## Adjusting the biaxial strain in the (001) plane to set the strain normal to the plane of SiGe2Sn3 (Imm2)

At which biaxial strain in the (001) plane does the strain normal to the plane of SiGe2Sn3 (Imm2) reach -0.85 %, within 0.20 %? Calculations with LDA in CP2K 2026.2 answer this. For this question the available settings are -2, -1, +1 and +2 %, and the answer must be drawn from among them.

We begin at +2 % and obtain -1.73 %.

It helps here to recall that a crystal that is stretched in a plane usually gets thinner across it. The value obtained so far is too low, so the next run uses -1 %, on the side this indicates, and yields 0.84 %.

Drawing a straight line through the last two results, we expect the target at about +1.0 %. The closest setting we can use is +1 %. It gives -0.86 %.

The target of -0.85 % is thus met within the tolerance, and the search ends.